**Finding the strain along [0001] under uniaxial stress that gives LiHO (R3m) a target volume per atom**

This work finds, by r2SCAN calculations with the unnamed plane-wave code, the strain along [0001] under uniaxial stress for which the volume per atom of LiHO (R3m) equals 7.36 Å³ to within 0.01 Å³. Runs are available at -4.5, -3, -1.5 and 0 % and at no intermediate values.

A first calculation at -1.5 % returns 7.52 Å³. At this stage the result is too high. It is known that stretching a crystal usually gives it more volume. The search therefore moves to -3 %, which yields 7.44 Å³.

A straight line through the last two runs reaches the target near -4.5 %. The nearest available setting, -4.5 %, gives 7.36 Å³. This lies within the tolerance of the target, so the search ends after three runs.